# Matching a target volume per atom across crystals that contain antimony

This page follows a search among 12 crystals that contain antimony for a volume per atom of 24.457 Å³, within 0.400 Å³. Each candidate gets its own PBE+D3(BJ) calculation in VASP 6.6.1.

For each candidate we already know the mean atomic mass, as listed below.

\begin{tabular}{lrr}
\hline
candidate & structure & mean atomic mass (u) \\
\hline
AlGaSbN & R3m & 58.12 \\
BiSbS3 & Cm & 85.38 \\
GaSbBr & P-3m1 & 90.46 \\
Sb4AsTe4Br & Cm & 115.23 \\
SbAsI6 & R3 & 119.76 \\
TaSbI & P-6m2 & 143.20 \\
Sb10Te3 & R-3m & 123.11 \\
CdPtSb3 & I4mm & 134.55 \\
ScSbTe2Se2 & P-6m2 & 96.64 \\
BiSbS3 & R3m & 85.38 \\
BiSb3Te4Se2 & Pm & 124.26 \\
SbPS4 & P3m1 & 46.83 \\
\hline
\end{tabular}

The choice of candidates follows earlier results for crystals that contain antimony, in which those with a higher mean atomic mass mostly show a larger volume per atom.

Our first calculation, for SbPS4, yields 20.209 Å³. Since the value is too low, we try AlGaSbN, which has a higher mean atomic mass (58.12 u). It gives 17.826 Å³. For AlGaSbN, the value goes the wrong way, which shows that the mean atomic mass is not all that counts. We need a higher result, so we take ScSbTe2Se2, with a higher mean atomic mass of 96.64 u. The calculation gives 26.695 Å³. The result is too high. Next comes BiSbS3 (Cm), whose mean atomic mass is lower at 85.38 u, and it yields 24.607 Å³. The search therefore ends with this crystal as the one we are looking for.